The question is which of 11 crystals of space group P-3m1 reaches a band gap of 1.000 eV, within 0.100 eV. Each candidate is calculated in turn, with LDA in ABINIT. These calculations start from structures relaxed with another method, PBEsol. The mean atomic mass is already known for each candidate:

```
candidate   mean atomic mass (u)
K3Cr2CuO8                  29.49
Ba3SrNb2O9                 55.29
Rb2PtC2                    78.01
Mg2ZnO3                    27.00
K3LiCr2O8                  25.44
TaVN2                      64.98
K3Cr2AgO8                  32.65
AlGaCu2O4                  35.97
ScGaCu2O4                  38.22
YGaCu2O4                   43.71
Mg2PbN2                    56.76
```

The choice uses a trend seen before in crystals of space group P-3m1. Crystals of this kind with a higher mean atomic mass mostly have a smaller band gap. Mg2PbN2 is calculated first. The band gap is 0.000 eV. Below the target. Next candidate: YGaCu2O4, with a lower mean atomic mass of 43.71 u. Result: 0.628 eV. A linear estimate places the target near a mean atomic mass of 35.98 u. The next candidate is AlGaCu2O4 (35.97 u), the closest of those remaining, with a result of 1.394 eV. A straight line through the last two results puts the target at a mean atomic mass of about 39.95 u. Of the candidates left, ScGaCu2O4 comes nearest with 38.22 u, and it gives 1.059 eV. The result is within the tolerance. This crystal is the answer. The search took four runs.